# Films that contain aluminium screened for a given ionisation energy

The ionisation energy was to come to 6.5 eV, within 0.1 eV, for one of 15 films that contain aluminium. The candidates were calculated singly with PBE in Quantum ESPRESSO.

Earlier calculations had already given the band gap of every candidate. These values are listed below.

```
candidate         crystal structure                     film  band gap (eV)
Al6Sb2AsP3(100)                  C2                   18.4 Å           0.78
HfAlN2F(11-20)                P-6m2                   11.6 Å           0.59
YSc2AlN4(110)                     –  10 Å, Al at the surface           0.47
Al2SbAs(11-20)                  R3m                    8.5 Å           0.93
Sc4AlInN6(010)                 Cmmm                   20.2 Å           0.45
HfAl2CdO6(11-20)              P-3m1                    5.1 Å           2.42
AlAgTeSe(010)                    Cc                   13.2 Å           1.46
AlInSbAs(11-20)                 R3m                    8.8 Å           0.93
Al2InN3(11-20)                 P3m1                    6.5 Å           1.22
LaAl2BiO6(100)                I-42m                    8.1 Å           2.37
AlGaTlP3(010)                  Imm2                    4.0 Å           1.37
AlInS3(11-20)                   R3c                    6.4 Å           1.20
AlGaO3(100)                    C2/m                    5.2 Å           2.33
AlGa2SbP2(100)                I-4m2                    4.1 Å           0.94
ScAlGa2O6(100)                    –  12 Å, Sc at the surface           3.35
```

The candidates were ordered using earlier results for films that contain aluminium: in those, a larger band gap mostly meant a higher ionisation energy. AlInSbAs(11-20) came first and gave an ionisation energy of 4.9 eV. The value was below the target. A larger band gap was needed, and HfAl2CdO6(11-20), at 2.42 eV, gave 5.7 eV. Being too low, the result pointed to a larger band gap. ScAlGa2O6(100) (3.35 eV) was calculated next and gave 6.5 eV. That result was within the tolerance, and the search among the crystals ended with this one.